Which of 11 crystals that contain iodine has a Fermi velocity of 8.18 ×10⁵ m/s, within 0.10 ×10⁵ m/s? I worked through them one at a time with LDA calculations in SIESTA. The table below lists the volume per atom of every candidate, as known from earlier calculations.

| candidate | structure | volume per atom (Å³) |
|---|---|---|
| NbBiI | P3m1 | 26.76 |
| AuBiPI | R3m | 26.54 |
| TaBiI | P3m1 | 26.11 |
| Sn2SbI | P-6m2 | 32.31 |
| BiI | CsCl type | 30.51 |
| NbAsI | P3m1 | 22.96 |
| InAuIN | R3m | 20.42 |
| SiSbI | P3m1 | 27.45 |
| MoAsI | R3m | 21.19 |
| CuI | rock salt | 21.65 |
| NbPI | P3m1 | 21.91 |

Earlier results for crystals that contain iodine suggest that the Fermi velocity is mostly higher when the volume per atom is larger. That guided my choice.

The first run, on CuI, gives 4.12 ×10⁵ m/s. That is too low. The next candidate has a larger volume per atom. It is BiI, at 30.51 Å³, and it gives 8.14 ×10⁵ m/s. That does it: BiI gives 8.14 ×10⁵ m/s, close enough to 8.18 ×10⁵ m/s. It took two runs.